# How the mean nearest-neighbour distance of ZnS (rock salt) depends on biaxial strain in the (001) plane

The question is at which biaxial strain in the (001) plane the mean nearest-neighbour distance of ZnS (rock salt) reaches 2.4919 Å, within 0.0030 Å. I answered it with PET-OMat-S calculations in UPET. The settings available to me are -2.4, -1.6, -0.8 and 0 %, and nothing in between.

Starting at −1.6 %, I got 2.5138 Å.

Right now the value is too high. Since stretching a crystal usually moves its atoms apart, I moved to −2.4 %. The value there is 2.4934 Å.

That result meets the target within the tolerance. No further runs are needed.